### Worked example: searching crystals that contain silicon for a given minimum direct gap

Suppose a minimum direct gap of 4.878 eV is required, within 0.200 eV. Which of 12 crystals that contain silicon provides it? We calculate candidates one at a time, using ABINIT 10.8.3 with PBE.

We start from the mean atomic mass, which is known for all candidates:

<table>
<tr><th>candidate</th><th>mean atomic mass (u)</th></tr>
<tr><td>Si4SN4O (Cm)</td><td>21.6</td></tr>
<tr><td>AlCuSi2N4 (I-4)</td><td>25.3</td></tr>
<tr><td>VInSi2O8 (I-4m2)</td><td>29.2</td></tr>
<tr><td>Si5PbC6 (P3m1)</td><td>35.0</td></tr>
<tr><td>Ge2SiN4 (P2_1/m)</td><td>32.8</td></tr>
<tr><td>Si7Sn (P-43m)</td><td>39.4</td></tr>
<tr><td>SiGeO4 (Pmma)</td><td>27.5</td></tr>
<tr><td>ZrHfSi2O8 (C222)</td><td>37.8</td></tr>
<tr><td>Rb2SiF6 (Fm-3m)</td><td>34.8</td></tr>
<tr><td>Si4SnC5 (R3m)</td><td>29.1</td></tr>
<tr><td>Li2SiO3 (Cmc2_1)</td><td>15.0</td></tr>
<tr><td>Si7Sn (Pm)</td><td>39.4</td></tr>
</table>

To guide the choice, we use a trend from earlier results for crystals that contain silicon: those with a higher mean atomic mass mostly have a smaller minimum direct gap. To start, we take VInSi2O8, which gives 1.133 eV. Too low, then. Next is Li2SiO3, whose mean atomic mass of 15.0 u is lower, and it yields 5.485 eV. To bring the result down, the search picks a crystal with a higher mean atomic mass: Si4SN4O (21.6 u). It gives 4.816 eV. Here we have found the crystal in question, and no further run is needed.